### Matching a required mean nearest-neighbour distance within a set of crystals of space group Fm-3m

Calculations with MACE-MPA-0 in MACE are used to find which of 14 crystals of space group Fm-3m has a mean nearest-neighbour distance of 2.18 Å, within 0.03 Å. They are made for one candidate at a time.

The table below gives the mean atomic mass of each candidate, which is known beforehand.

| candidate | mean atomic mass (u) |
|---|---|
| TiVCo6N2 | 48.0 |
| CsTlBr3 | 115.4 |
| LiRePb2O6 | 70.4 |
| Na2NbVO6 | 28.6 |
| TaAlGe2O6 | 44.9 |
| Sr2MgMoO6 | 39.1 |
| NaSr2IO6 | 42.1 |
| Ba2HfNbO6 | 64.2 |
| NaLaHf2O6 | 61.5 |
| Sr2VInO6 | 43.7 |
| NaLaZr2O6 | 44.0 |
| NaLaTi2O6 | 35.4 |
| FeIr7 | 175.2 |
| NaLaSn2O6 | 49.5 |

The choice is guided by what earlier results show for crystals of space group Fm-3m: a higher mean atomic mass usually comes with a larger mean nearest-neighbour distance.

Starting with TaAlGe2O6, we find a mean nearest-neighbour distance of 2.07 Å. The value falls short, so we pick NaLaHf2O6, whose mean atomic mass is higher at 61.5 u. It yields 2.22 Å. This is too high, so the next candidate should have a lower mean atomic mass: NaLaSn2O6, with a mean atomic mass of 49.5 u. It gives 2.20 Å. The search ends with NaLaSn2O6, whose value of 2.20 Å is close enough to 2.18 Å. It took three runs.